Among 13 crystals that contain copper, we look for one with a band gap of 2.4 eV, within 0.1 eV. The band gap is calculated for one candidate at a time with HSE06 in VASP. Earlier calculations already provide the formation energy of each candidate, as listed below.

\begin{tabular}{lr}
\hline
candidate & formation energy (eV/atom) \\
\hline
CuAgSb2S4 (Pmn2\_1) & -0.255 \\
ScCuS2 (R-3m) & -1.439 \\
Cu2SiSeS2 (Imm2) & -0.529 \\
MgCuAgSiS4 (I-4) & -0.787 \\
CaCu2S2 (P-3m1) & -1.107 \\
Cu3P (ReO3 type) & 0.073 \\
Cu2ZnSnSe4 (I-4) & -0.533 \\
CuBS2 (I-42d) & -0.457 \\
Cu2HgSnSe2S2 (Fmm2) & -0.388 \\
CuSiSbS (R3m) & -0.247 \\
Y2AlCu3O6 (C2/m) & -2.392 \\
BeCu2GeSe4 (I-4) & -0.516 \\
TlCu2BSe4 (I-4) & -0.262 \\
\hline
\end{tabular}

The choice of candidates is guided by what earlier results show for crystals that contain copper: a higher formation energy usually comes with a smaller band gap.

1. First in line is Cu3P, with a result of 1.4 eV.
2. The result is below the target. Turning to a crystal with a lower formation energy, we pick Cu2ZnSnSe4 (−0.533 eV/atom) and get 0.9 eV.
3. Contrary to what the formation energy suggested, Cu2ZnSnSe4 takes the result further from the target. The rule of thumb has its limits, and we carry on. Since the value falls short, the search moves to CaCu2S2, whose formation energy of −1.107 eV/atom is lower. It gives 2.4 eV.

The calculation for CaCu2S2 gives 2.4 eV, close enough to 2.4 eV, and the search ends after three runs.